## Search over strain along [1-100] under uniaxial stress for a set mean nearest-neighbour distance in Pd2Si (P-62m)

Target: a mean nearest-neighbour distance of 2.4622 Å for Pd2Si (P-62m), within 0.0008 Å. The setting varied is strain along [1-100] under uniaxial stress, and each run uses PBEsol in VASP 6.6.1. Runs can be performed only at -2.4, -1.2, 0, +1.2 and +2.4 %.

The first run, at 0 %, gives 2.4568 Å. Because stretching a crystal usually moves its atoms apart, a value that is too low points towards +2.4 %. That setting yields 2.4617 Å. That meets the target of 2.4622 Å within the tolerance, and the search stops after two runs.